The target is a volume per atom of 18.63 Å³ for Cu2Te (antifluorite), within 0.09 Å³. The setting to vary is the pressure. Each run uses PBE in SIESTA. The available settings are 0, 3, 6 and 9 GPa, and no others.

The calculation at 0 GPa comes first. It gives 20.04 Å³. The current value is too high. Physics tells us that pressure lowers the volume per atom. This points to 3 GPa, which gives 19.33 Å³. The last two runs give a straight line. It reaches the target at about 6.0 GPa. We run at 6 GPa, the nearest setting, and get 18.69 Å³. The value lies within the tolerance, so we stop.